For Y2SiGeO7 (Cm), runs with LDA in GPAW with local orbitals were used to locate the biaxial strain in the (010) plane that gives a minimum direct gap of 4.200 eV ± 0.005 eV. The crystal structures were relaxed beforehand with PBE. Calculations are available only at the following settings: -1, -0.5, 0, +0.5 and +1 %.

The first run, at -1 %, gives 4.219 eV. The search began at the end of the range of settings. That result exceeded the target, which leaves settings in only one direction. Accordingly, -0.5 % followed, with a result of 4.201 eV. The search therefore ends, having required two runs in total.